## Searching crystals of four elements for a wanted volume per atom

Here is how I searched 13 crystals of four elements for a volume per atom of 11.79 Å³, within 0.90 Å³. The runs used PET-OMat-S in UPET, one candidate at a time. These are the known mean atomic masses of the candidates:

```
candidate,structure,mean atomic mass (u)
Cs2ScAuI6,P4/mmm,126.9
Al2InAsN2,I-4m2,45.3
Al4Sb2AsP,Pm,57.2
AlGa2In5Te8,C2,110.1
AlGaIn3N5,R3m,51.1
La2CrFeO6,Fm-3m,48.2
ScAlAsP,Pmn2_1,44.5
GaInAg2Te4,Ama2,113.8
HfSi3Ge3C,Pmm2,61.6
In4Sb2PN,R3m,93.5
Sc2GaInN4,Pmm2,41.3
Zr2Co2BiSb,P-4m2,105.2
AlGa3In2As6,Cm,76.3
```

Earlier results for crystals of four elements show that those with a higher mean atomic mass mostly have a larger volume per atom. I used that to pick the next candidate.

1. In4Sb2PN came first, with a result of 28.30 Å³.
2. Too high. Next was Sc2GaInN4, with a lower mean atomic mass of 41.3 u. The result was 11.53 Å³.

Sc2GaInN4 comes out at 11.53 Å³, which meets the target. That took two runs.